In this example we search 13 crystals of space group C2/m for a longitudinal speed of sound of 5.5 km/s, allowing 0.2 km/s, and we calculate the longitudinal speed of sound of one candidate at a time with PET-OMat-S in UPET.

The mean atomic mass of each candidate is known beforehand and is listed below.

```
candidate   mean atomic mass (u)
TaAg5                      120.0
Pb4Te2SeS                  149.4
Fe2Co5                      58.1
TiNb4N5                     49.0
Ta4NbCrC4                   91.7
TaPb2BiO6                   90.0
CoNi3Pt2                   104.2
Mg                          24.3
ZrTi2N3                     38.2
HfTiC2                      62.6
Na4NiPdAs4                  55.7
Zr5SnN6                     54.9
Y6ScGaN8                    47.5
```

Among crystals of space group C2/m, a higher mean atomic mass has mostly gone together with a lower longitudinal speed of sound in earlier results. We use this trend to decide which candidate to try next.

The first candidate is Na4NiPdAs4, and the calculation gives a longitudinal speed of sound of 3.4 km/s. To raise the result, a candidate with a lower mean atomic mass is selected: Mg (24.3 u), giving 5.5 km/s. The result lies close enough to the target of 5.5 km/s, and this crystal is therefore the one sought.